We want the share of Ga replaced by Al at which the mean nearest-neighbour distance of GaAs (zinc blende) comes to 2.4514 Å, give or take 0.0004 Å, and we are finding it with PBEsol in VASP. Only 0, 25, 50, 75 and 100 % are open to us as settings for the runs.

At 25 %, the starting point, the result is 2.4538 Å. That is too high, and one run doesn't tell us which way to go, so we tried 0 % next. It gives 2.4512 Å. The target is reached at 0 %, with a result of 2.4512 Å. In all, the search needed two runs. If we interpolate between the runs, a value of exactly 2.4514 Å corresponds to about 1.9 %.